## SiC (zinc blende): volume per atom against strain along [110] under uniaxial stress

Target: volume per atom of SiC (zinc blende) equal to 10.280 Å³ ± 0.010 Å³, varying the strain along [110] under uniaxial stress. Method: Tersoff, run in LAMMPS. Runs can be performed at -2.4, -1.6, -0.8 and 0 %, and at no other setting.

At 0 % the calculation yields 10.355 Å³. It is known that stretching a crystal usually gives it more volume. With the present value too high, the next run uses -0.8 % and gives 10.301 Å³. Right direction, insufficient step. Next run at -2.4 %: 10.194 Å³. With the target enclosed between the values at -2.4 % and -0.8 %, the next setting is -1.6 %, which lies between them. It yields 10.247 Å³. None of the available settings gives a result within the tolerance of the target value. The results for -1.6 % and -0.8 %, which are neighbours, enclose 10.280 Å³. The closer one belongs to -0.8 % and amounts to 10.301 Å³. Linear interpolation places the target at about -1.11 %.

The table gives every run in order of execution.

\begin{tabular}{lr}
\hline
strain (\%) & volume per atom (Å³) \\
\hline
0 & 10.355 \\
-0.8 & 10.301 \\
-2.4 & 10.194 \\
-1.6 & 10.247 \\
\hline
\end{tabular}